To find the biaxial strain in the (0001) plane that brings the minimum direct gap of Y2GaInO6 (P-6m2) to 2.61 eV within 0.01 eV, a series of PBEsol calculations was run in Quantum ESPRESSO 7.5. Calculations are, however, available only at -2, -1, 0, +1 and +2 %, so the answer must be drawn from these settings alone.

The first run, at +1 %, gives 2.66 eV. The result lies above the target, but one run cannot indicate the direction to move. A second run at 0 % gives 2.64 eV. Since the previous step fell short, the setting is advanced to −1 %, where the result is 2.61 eV. This falls within the tolerance, and the search concludes after three runs.

All the runs discussed in this section are collected below, in order of execution.

```
strain (%),minimum direct gap (eV)
1,2.66
0,2.64
-1,2.61
```